### The band gap of crystals that contain gallium: finding a match to a target

The target is a band gap of 1.4 eV, within 0.1 eV, among 11 crystals that contain gallium. Each candidate is calculated separately with r2SCAN+D4 in VASP.

Known values of mean nearest-neighbour distance from earlier calculations:

```json
[
  {"candidate": "GaS", "structure": "R-3m", "mean nearest-neighbour distance (Å)": 2.330},
  {"candidate": "GaN", "structure": "zinc blende", "mean nearest-neighbour distance (Å)": 1.945},
  {"candidate": "GaBAsN", "structure": "P-6m2", "mean nearest-neighbour distance (Å)": 1.893},
  {"candidate": "Ga2TeSe", "structure": "P6_3mc", "mean nearest-neighbour distance (Å)": 2.498},
  {"candidate": "GaAs", "structure": "wurtzite", "mean nearest-neighbour distance (Å)": 2.442},
  {"candidate": "AlGa2P3", "structure": "P3m1", "mean nearest-neighbour distance (Å)": 2.353},
  {"candidate": "Al4GaInAs6", "structure": "C222", "mean nearest-neighbour distance (Å)": 2.464},
  {"candidate": "Ga2SbAs", "structure": "P-4m2", "mean nearest-neighbour distance (Å)": 2.520},
  {"candidate": "GaSb", "structure": "zinc blende", "mean nearest-neighbour distance (Å)": 2.645},
  {"candidate": "Ga2Se2S3", "structure": "C2/m", "mean nearest-neighbour distance (Å)": 2.358},
  {"candidate": "MgZn2GaInO6", "structure": "Pm", "mean nearest-neighbour distance (Å)": 1.961}
]
```

For crystals that contain gallium, earlier results link a larger mean nearest-neighbour distance to lower values of band gap in most cases, which guides the choice of candidate.

1. Calculated first, Ga2TeSe gives 0.9 eV.
2. That is too low, so a crystal with a smaller mean nearest-neighbour distance comes next: GaS, with 2.330 Å. It gives 2.1 eV.
3. The last two results, joined by a straight line, suggest a mean nearest-neighbour distance of about 2.428 Å. Among the rest, GaAs (2.442 Å) is nearest. It gives 1.0 eV.
4. Through the last two results, a straight line meets the target near a mean nearest-neighbour distance of 2.401 Å. Ga2Se2S3, with 2.358 Å, is closest of those left and gives 1.4 eV.

That meets the target of 1.4 eV, and the search stops after four runs.